This search asks which strain along [001] under uniaxial stress gives Hf3TiN4 (Pmm2) a density of 11.87 g/cm³, to within 0.01 g/cm³. Each step is a PET-OMat-S calculation in UPET. We can compute the crystal only at -2.25, -1.5, -0.75 and 0 %.

We start at 0 % and obtain 11.83 g/cm³. So far the result is too low, and physics points the way: stretching a crystal usually lowers its density. The search therefore tries -1.5 % and obtains 11.92 g/cm³. A straight line through the last two runs reaches the target at about -0.67 %. The nearest available setting is -0.75 %, and it gives 11.88 g/cm³. That meets the target of 11.87 g/cm³ within the tolerance, so no further runs are needed.